The target was a lattice parameter a of 4.16 Å for Sb2Te3 (R-3m), within 0.01 Å, reached by varying the share of Te replaced by As. The calculations used PBE+D3(BJ) in VASP. Runs were possible only at 0, 4.76, 8.33 and 16.67 %.

A first calculation at 4.76 % returned 4.24 Å. Too high, but one point did not fix the direction. A second run at 16.67 % gave 4.16 Å. The tolerance was met at this point, and the search for 4.16 Å was complete.